### Elastic constant C44 as a selection criterion for crystals of space group P3m1 that contain nitrogen

This section describes a search among 13 crystals of space group P3m1 that contain nitrogen for an elastic constant C44 of 43.3 GPa, with a tolerance of 3.0 GPa. Calculations are performed with SevenNet-l3i5 in SevenNet, one candidate at a time. Values of formation energy from earlier calculations are given for each candidate in the following table.

```json
[
  {"candidate": "GaAlN2", "formation energy (eV/atom)": -0.978},
  {"candidate": "Y2AlGaN4", "formation energy (eV/atom)": -1.027},
  {"candidate": "ZrHfSiN3", "formation energy (eV/atom)": -1.089},
  {"candidate": "CrWCN", "formation energy (eV/atom)": -0.188},
  {"candidate": "Zr3WMo2N6", "formation energy (eV/atom)": -0.806},
  {"candidate": "GaInAsN", "formation energy (eV/atom)": -0.066},
  {"candidate": "Ti2Nb3VN6", "formation energy (eV/atom)": -1.204},
  {"candidate": "In3AsPN", "formation energy (eV/atom)": 0.019},
  {"candidate": "Y2Sc3InN6", "formation energy (eV/atom)": -1.479},
  {"candidate": "ZrHfVN3", "formation energy (eV/atom)": -1.468},
  {"candidate": "TiNbN2", "formation energy (eV/atom)": -1.096},
  {"candidate": "MgSnN2", "formation energy (eV/atom)": -0.284},
  {"candidate": "YScAlN3", "formation energy (eV/atom)": -1.484}
]
```

The choice of candidates is guided by earlier results for crystals of space group P3m1 that contain nitrogen, in which a higher formation energy mostly goes with a lower elastic constant C44.

For Zr3WMo2N6, the first candidate, the calculated elastic constant C44 is 95.2 GPa. A higher formation energy is sought in the next candidate because the last result lies above the target. This leads to GaInAsN, with -0.066 eV/atom, which gives 17.6 GPa. Drawing a straight line through the last two points, the target should sit near a formation energy of -0.311 eV/atom. MgSnN2 is nearest among those left, with -0.284 eV/atom, and comes out at 46.1 GPa. With this result inside the tolerance, the crystal is identified as the one sought, after three runs.